# Dependence of the minimum direct gap of ZnCd3Se4 (Cm) on the thickness of a film with (010) faces

For ZnCd3Se4 (Cm), the thickness of a film with (010) faces is varied until the calculated minimum direct gap equals 1.842 eV within 0.040 eV. All runs use PBEsol in Quantum ESPRESSO. Calculations are available only at the settings 4.2, 6.3, 8.4 and 10.5 Å.

The initial run is made at 10.5 Å and gives 1.454 eV. The result of the first run, made at an end of the range, is too low. Only settings on one side are left, and 6.3 Å comes next, giving 1.821 eV. Since this value is within the tolerance of the target value, no further runs are needed.